**Search over biaxial strain in the (001) plane for a target minimum direct gap of SnO2 (rutile)**

For SnO2 (rutile), the question is which biaxial strain in the (001) plane gives a minimum direct gap of 0.584 eV within 0.006 eV. Each run is a PBEsol calculation in FLEUR. Before these calculations, all structures had been relaxed with PBE. The answer is limited to the computed settings, which are -1.5, -1, -0.5 and 0 %.

The first run, at 0 %, gives 0.547 eV. A value below the target at the end of the range leaves only one direction open. The run with -1 % comes next and gives 0.626 eV.

A straight line through the last two runs reaches the target at about -0.47 %. The nearest available setting, -0.5 %, gives 0.586 eV. With this run the target of 0.584 eV is reached within the tolerance, after three runs in all.